### Search among crystals that contain fluorine for a given band gap

The 11 candidates are crystals that contain fluorine, and the aim is a band gap of 2.1 eV within 0.3 eV. Calculations use r2SCAN in the unnamed code, one candidate per run. Earlier calculations give the following values of volume per atom for the candidates.

```
candidate                  volume per atom (Å³)
KCdCO3F (P-6m2)                           13.91
K3OF (Pm-3m)                              25.86
KZnPF (P4/nmm)                            22.10
KGeF3 (cubic perovskite)                  16.89
Ca2F (P6/mmm)                             34.14
LiF (zinc blende)                          9.87
NaF (P6_3/mmc)                            14.74
TlPbF3 (cubic perovskite)                 21.81
NaF (rock salt)                           12.12
Sc2F (P4_2/nmc)                           19.63
KRb2TlF6 (Fm-3m)                          19.98
```

Earlier results for crystals that contain fluorine show that those with a larger volume per atom mostly have a smaller band gap. This was used to guide the choice. The search starts with Sc2F, for which a band gap of 0.0 eV is obtained. Since the last value falls short of the target, a candidate with a smaller volume per atom is chosen. NaF (P6_3/mmc) (14.74 Å³) gives 6.3 eV. A straight line through the last two results puts the target at a volume per atom of about 18.00 Å³. Of those left, KGeF3 comes nearest (16.89 Å³) and gives 2.0 eV. The crystal sought has been found.